## Tuning the volume per atom of TaNbC (P3m1) by strain along [0001] under uniaxial stress

At what strain along [0001] under uniaxial stress is the volume per atom of TaNbC (P3m1) equal to 13.607 Å³, within 0.020 Å³? We answer with PET-OMAD-S runs in UPET. We may compute the crystal at -3, -1.5, 0, +1.5 and +3 % and at no other setting.

Start at +3 %: the result is 13.909 Å³.

With the value too high and given that stretching a crystal usually gives it more volume, the search moves to 0 %. Result: 13.708 Å³.

By a straight line through the last two runs, the target lies at about −1.5 %. Running −1.5 %, the closest available, yields 13.614 Å³.

This is within the tolerance, and the search stops here, after three runs.